# Al3GaO6 (R-3): finding the right biaxial strain in the (0001) plane for a target density

So for Al3GaO6 (R-3), we're looking for the biaxial strain in the (0001) plane where the density comes out at 4.422 g/cm³, within 0.010 g/cm³. The runs are LDA, done in SIESTA. Runs are possible at -1, 0, +1 and +2 %. That's the full list.

We start at 0 %. That gives 4.496 g/cm³. So far the value is too high. We know that stretching a crystal usually lowers its density. So the next setting is +1 %. It gives 4.428 g/cm³. Close enough to 4.422 g/cm³. We can stop.